### Which share of Se replaced by Te gives the formation energy we want for Sb8Se5S7 (Pm)

We want the share of Se replaced by Te at which Sb8Se5S7 (Pm) has a formation energy of -0.271 eV/atom, to within 0.005 eV/atom. To find it we run PBE+D3(BJ) in VASP 6.6.1 at several settings. The setup allows runs at 0, 20, 60, 80 and 100 % and at nothing in between.

Our first setting is 20 %. It gives -0.310 eV/atom. That is too low, and a single run does not tell us which way to go, so we make a second run at 0 %. It gives -0.332 eV/atom. A straight line through the last two runs reaches the target at about 55 %. The nearest setting we can use is 60 %, and it gives -0.269 eV/atom. That meets the target of -0.271 eV/atom within the tolerance, so no further runs are needed.